HfTiPb2O6 (P4mm): setting the in-plane stress by biaxial strain in the (100) plane

The task is to find the biaxial strain in the (100) plane at which the in-plane stress of HfTiPb2O6 (P4mm) reaches 1.3 GPa, within 0.3 GPa. We answer this with PBE calculations in VASP. The available settings are -1.5, -0.75, +0.75 and +1.5 %. Nothing in between can be computed.

We start at -0.75 % and get -1.5 GPa. We know that more stretching needs more tensile stress. With the current value too low, that points towards +0.75 %, and the run there gives 1.4 GPa. The result lies within the tolerance, which completes the search.